Runs with PBEsol in Quantum ESPRESSO 7.5 are used to find a crystal with a volume per atom of 23.335 Å³, within 0.600 Å³. There are 12 crystals that contain selenium to choose from, and they are calculated one at a time. Each candidate appears below with its known mean atomic mass.

| candidate | mean atomic mass (u) |
|---|---|
| Y2Nb2SeSN4 (P-6m2) | 53.07 |
| Sn4SeSO6 (R3m) | 56.82 |
| Ca2TeSe (R-3m) | 71.68 |
| Sr4Se3O (Pm-3m) | 75.42 |
| BaMgTeSe (R3m) | 92.05 |
| Zn6SeSO4 (P-3m1) | 47.28 |
| Cd4Te2SeS (Pm) | 101.98 |
| ScAl2InSe6 (Cm) | 68.76 |
| CrSe (wurtzite) | 65.48 |
| MgPb3Se4 (Pm-3m) | 120.22 |
| Cd3HgTe2SeS (P3m1) | 113.01 |
| WMoSe6 (P4/mmm) | 94.20 |

Among crystals that contain selenium, a higher mean atomic mass mostly goes with a larger volume per atom. The search uses this to pick candidates.

1. Candidate 1 is WMoSe6, with a volume per atom of 29.136 Å³.
2. The value is above the target. The next candidate should have a lower mean atomic mass. Ca2TeSe has 71.68 u, and it gives 28.043 Å³.
3. This result is too high. A crystal with a lower mean atomic mass is therefore next. This is Y2Nb2SeSN4, with a mean atomic mass of 53.07 u. It gives 14.887 Å³.
4. A straight line through the last two results puts the target at a mean atomic mass of about 65.02 u. Among the remaining candidates, CrSe comes nearest, at 65.48 u. It gives 23.208 Å³.

The tolerance is met. The search ends after four runs.